The aim here is to find the strain along [111] under uniaxial stress at which LiInAg2 (Heusler) has a volume per atom of 18.370 Å³, give or take 0.005 Å³. Each run uses CHGNet 0.3.0 in the chgnet package. Runs can be done only at -1, 0, +1 and +2 %, and at no other settings.

Run one is at +1 % and comes out at 18.414 Å³. 0 % comes next, because the value is too high and stretching a crystal usually gives it more volume. This run gives 18.380 Å³. The last step went the right way but not far enough, so the next run goes further, to -1 %. It gives 18.356 Å³. None of the available settings works. Results for -1 % and 0 % lie on either side of 18.370 Å³, and there is no setting in between. Of the two, 0 % is closer at 18.380 Å³, and a straight-line estimate reaches 18.370 Å³ at about -0.4 %.